This search uses PBE+U in VASP to calculate the formation energy of 13 crystals that contain silicon, one at a time, until one comes to −2.30 eV/atom within 0.10 eV/atom. Here is the mean atomic mass of every candidate, which is known beforehand.

| candidate | structure | mean atomic mass (u) |
|---|---|---|
| Eu2Ga10AgSi2 | P4/nbm | 77.7 |
| Mg2CoSi2O7 | P-42_1m | 23.0 |
| GdW2SiB | Cmcm | 112.8 |
| LiFeSiO4 | Pnma | 22.1 |
| Ca8MnSi2O14 | C2 | 26.2 |
| Eu2Al6AgSi4 | R-3m | 52.8 |
| EuTiSi2O7 | Cmcm | 33.5 |
| MnCoSiO4 | Pnma | 29.4 |
| EuMn2SiC | Cmcm | 60.4 |
| Eu2ZnSiP | Cmc2_1 | 85.7 |
| CaFe2Si2O8 | P-3c1 | 25.8 |
| CaEu2Al3Si3 | P6_3/mmc | 56.6 |
| CsNiSi3O8 | C2 | 31.1 |

Previous results for crystals that contain silicon point to a simple pattern. Where the mean atomic mass is higher, the formation energy is mostly higher as well, and the search follows that.

The search opens with GdW2SiB, and the result is −0.24 eV/atom.

That is too high, so a crystal with a lower mean atomic mass is next: EuMn2SiC, whose mean atomic mass is 60.4 u. It gives −0.17 eV/atom.

The result for EuMn2SiC moved away from the target, against the rule of thumb, so mean atomic mass is not all that counts. The search goes on. A value that is too high calls for a lower mean atomic mass, so Mg2CoSi2O7, whose mean atomic mass is 23.0 u, is calculated next, giving −2.75 eV/atom.

A straight line through the last two results puts the target at a mean atomic mass of about 29.5 u. Of the crystals left, MnCoSiO4 comes nearest, at 29.4 u, and gives −2.34 eV/atom.

This crystal meets the target, so the search is done.